The aim was to find the pressure that brings the shortest interatomic distance of V3Ga (Pm-3n) to 2.370 Å, within 0.002 Å. I calculated it with PBEsol in the unnamed plane-wave code. I can only run the calculation at the following settings: -2, 0, 3 and 10 GPa.

A first calculation at 0 GPa gives 2.361 Å. The current value is too low. From physics, pressure usually brings the atoms closer together. The next setting is therefore -2 GPa, and there the value is 2.370 Å. This is within the tolerance, so I ended the search here.